### Biaxial strain in the (0001) plane needed to reach a target in-plane stress in ZrTa3Nb4N8 (P3m1)

We look for the biaxial strain in the (0001) plane at which the in-plane stress of ZrTa3Nb4N8 (P3m1) equals -7.700 GPa, allowing a tolerance of 0.700 GPa. The answer comes from calculations with PBE in VASP. The runs were limited to -1, -0.5, +0.5 and +1 %, and any answer has to be chosen from among these settings.

The first run, at +0.5 %, gives 3.444 GPa.

The value so far is too high. Since more stretching needs more tensile stress, the next setting to try is -1 %, which gives -7.290 GPa. This is close enough to -7.700 GPa to stop, after two runs in total.